## Setting the mean nearest-neighbour distance of ZrCuPb (P6_3/mmc) by varying the biaxial strain in the (0001) plane

The task is to find the biaxial strain in the (0001) plane at which ZrCuPb (P6_3/mmc) has a mean nearest-neighbour distance of 2.80 Å, to within 0.01 Å. Each run uses PW91 in SIESTA. Runs can only be done at -1.2, 0, +1.2 and +2.4 %. Nothing in between is available.

Starting at 0 %, the calculation returns 2.82 Å. We know that stretching a crystal usually moves its atoms apart. With the value so far too high, the next setting to try is −1.2 %. It gives 2.80 Å. This lies within the tolerance, and the search ends.